The biaxial strain in the (110) plane at which GaP (zinc blende) attains a given density

The biaxial strain in the (110) plane is sought at which GaP (zinc blende) has a density of 3.95 g/cm³, within 0.01 g/cm³, using calculations with MACE-MPA-0 in MACE 0.3.16. No settings other than -1, 0, +1 and +2 % were accessible to the calculations.

Starting at 0 %, the result is 4.00 g/cm³. The value so far is too high. Since stretching a crystal usually lowers its density, the next setting is +2 %, which gives 3.90 g/cm³.

Drawn through the last two runs, a straight line meets the target at about +1.0 %. The next run is at +1 %, the nearest setting, and gives 3.95 g/cm³. This falls within the tolerance, which concludes the search.